Here the task was to find, among 15 crystals of the CsCl type, a crystal with a volume per atom of 11.761 Å³ (tolerance 0.900 Å³). We worked through them one by one with r2SCAN+SOC calculations in the unnamed plane-wave code. What we knew going in was the mean atomic mass of each candidate, shown below.

| candidate | mean atomic mass (u) |
|---|---|
| AlCo | 42.96 |
| RbBr | 82.69 |
| AlRu | 64.03 |
| NbMo | 94.43 |
| AlIr | 109.60 |
| CsBr | 106.41 |
| VRu | 76.01 |
| NbRu | 96.99 |
| TaV | 115.95 |
| ZnCu | 64.46 |
| LaIn | 126.86 |
| LiAu | 101.95 |
| LaCd | 125.66 |
| LaAl | 82.95 |
| TaRu | 141.01 |

For crystals of the CsCl type, earlier results suggested that when the mean atomic mass was higher, the volume per atom was mostly larger too. That steered the choice.

1. Our first calculation was for VRu and gave a volume per atom of 13.314 Å³.
2. The value was too high. Next came ZnCu, a crystal with a lower mean atomic mass (64.46 u), and it gave 12.448 Å³.

That matched the target of 11.761 Å³, and the search ended after two runs.